Finding the pressure that gives TaP (I4_1md) a target Poisson's ratio

We look for the pressure that brings the Poisson's ratio of TaP (I4_1md) to 0.275, allowing a deviation of 0.001. Each run uses PET-OMAD-S in UPET 0.3.1. We are restricted to runs at 0, 2, 4 and 8 GPa.

The search begins with a run at 0 GPa, which gives 0.272. Next comes 4 GPa, which gives 0.279. It is chosen because the first run, made at the extreme setting, gave a value that was too low, so only settings on the opposite side are left to try. The linear estimate from the last two runs is about 1.7 GPa. The closest setting we can use is 2 GPa, and there the result is 0.276. This meets the target of 0.275 within the tolerance, and the search ends.